**Minimum direct gap of NaCNO (R3m) as a function of biaxial strain in the (11-20) plane**

LAK calculations in VASP locate the biaxial strain in the (11-20) plane that gives NaCNO (R3m) a minimum direct gap of 4.830 eV, within 0.006 eV. Before these runs, r2SCAN relaxes each crystal structure. The setup permits calculations at -2, -1, 0, +1 and +2 % and at no other settings.

The first run, at -2 %, gives 4.893 eV. The search opens at the extreme end of the range, and the result there is too high. That leaves settings on one side only. We run 0 % next and obtain 4.878 eV. That moves toward the target but falls short, so we continue to +1 % and get 4.828 eV. The run at +1 % returns 4.828 eV, which meets the target of 4.830 eV. We stop after three runs. Interpolating between the runs, exactly 4.830 eV would occur at about +0.96 %.